Our question is which of 11 crystals with the antifluorite structure has a heat capacity at 300 K equal to 17.91 J/(K·mol of atoms), within a tolerance of 0.10 J/(K·mol of atoms). We answer it by calculating one candidate at a time, with PBEsol in Quantum ESPRESSO 7.5.

Earlier calculations have already given the mean nearest-neighbour distance of every candidate. These values are collected in the following table.

| candidate | mean nearest-neighbour distance (Å) |
|---|---|
| Rb2Te | 3.6507 |
| Al2Au | 2.5988 |
| Li2O | 1.9842 |
| Li2Se | 2.5750 |
| Rb2Se | 3.4417 |
| K2O | 2.7337 |
| Hg2Ge | 2.8486 |
| Mg2Sn | 2.9146 |
| Ga2Pd | 2.5530 |
| Al2Pt | 2.5516 |
| Ru2P | 2.3760 |

Within crystals with the antifluorite structure, earlier results show that the heat capacity at 300 K is mostly higher when the mean nearest-neighbour distance is larger. This observation guides the choice that follows. For the first run we choose Ga2Pd, and obtain 24.66 J/(K·mol of atoms). The result exceeds the target. Following the rule of thumb, we move to a smaller mean nearest-neighbour distance and calculate Li2O, whose mean nearest-neighbour distance is 1.9842 Å. The result is 17.92 J/(K·mol of atoms). This is the crystal we were looking for, and the search ends here after two runs.